Calculations with PBEsol in VASP are used to track down the share of La replaced by Lu at which the lattice parameter a of La (P6_3/mmc) comes to 3.5923 Å, allowing a margin of 0.0040 Å. Because runs can only be performed at 0, 2.78, 6.25 and 25 %, the question comes down to choosing among these settings.

The first run, at 2.78 %, gives 3.6538 Å.

The result lies above the target. To find out which way to go, a second run is made at 0 %, and it gives 3.6687 Å.

A linear estimate from the last two runs points to roughly 14.3 %, so the next run uses the nearest available setting, 6.25 %, and yields 3.6530 Å.

On a linear estimate, the target lies at about 30.4 %. The nearest setting that can be used is 25 %, and it gives 3.5936 Å.

That falls inside the tolerance, which brings the search to a close.